The question is at which pressure the lattice parameter a of SeS (P2) reaches 4.78 Å, within 0.01 Å. We answer it with PBE+D3(BJ) calculations in GPAW 26.7.0. The available runs are at 0, 1.5, 3 and 4.5 GPa only.

At 3 GPa the result is 4.84 Å. This is above the target, and one run is not enough to know which way to move. At 1.5 GPa the result is 4.82 Å. Good direction, not there yet. Going further to 0 GPa gives 4.78 Å. The result matches 4.78 Å within the tolerance, which ends the search after three runs.